At what biaxial strain in the (001) plane does the minimum direct gap of BaSrZrSnO6 (F-43m) reach 4.44 eV, within 0.02 eV? We answer this with PBEsol calculations in GPAW. Calculations can only be run at the following settings: -0.8, 0, +0.8 and +1.6 %.

Starting at 0 %, we obtain 4.32 eV. That is too low, and one run does not show which way to go, so we tried +0.8 % next, which gives 4.19 eV. Drawing a straight line through the last two results suggests about -0.74 %. The nearest setting we can use is -0.8 %, giving 4.43 eV. That is within the tolerance of the target, so the search stops here.